Pressure required for a target density in Sr2PtS2O2 (Imm2)

To find the pressure giving Sr2PtS2O2 (Imm2) a density of 6.01 g/cm³ (tolerance 0.04 g/cm³), a series of PBE calculations was run in SIESTA. Only the settings 0, 3, 6 and 9 GPa can be run.

The first run, at 0 GPa, gives 5.72 g/cm³. Given that the present value is too low and that pressure raises the density, the appropriate next setting is 3 GPa. It gives 5.91 g/cm³. The last step went in the right direction but not far enough, so the next run is at 6 GPa. It gives 6.09 g/cm³. Settings 3 GPa and 6 GPa are adjacent among those available, and the target of 6.01 g/cm³ lies between their results. Neither result is within the tolerance. The closest is that of 6 GPa, at 6.09 g/cm³. Linear interpolation between the two results reaches 6.01 g/cm³ at about 4.7 GPa.